Which biaxial strain in the (0001) plane gives BiTeCl (P6_3mc) a volume per atom of 32.77 Å³, to within 0.04 Å³? Calculations with PBE+D3(BJ) in VASP 6.6.1 are used to find out. Consider only -1, 0, +1 and +2 %, since runs at any other setting are not possible here.

At +2 %, the calculation yields 32.87 Å³.

The current result is too high. It is known that stretching a crystal usually gives it more volume. The search therefore moves to +1 %, which gives 32.65 Å³. No available setting meets the tolerance. The target 32.77 Å³ falls between the results for +1 % and +2 %, which are adjacent settings. The closest result is 32.87 Å³, at +2 %. A straight line between the two results gives about +1.5 % for the target.